A minimum direct gap of 3.337 eV, within 0.030 eV, was sought for Tl2ICl (single layer) by varying the biaxial strain in its plane. All runs were performed with HSE06@PBE in GPAW. Before the present calculations, all structures had been relaxed using PBE. Results can be obtained at 0, +1.5, +3 and +6 %, and at no other settings.

Initially, a value of 2.804 eV was obtained at 0 %. With the first run placed at the end of the range and its value found to be too low, the settings on one side were excluded. The calculation at +3 % followed and gave 3.092 eV.

By a linear estimate, the target is reached at about +5.6 %. The run at the nearest setting, +6 %, yielded 3.329 eV. The value agrees with the target of 3.337 eV within the tolerance, and the search was therefore stopped after three runs.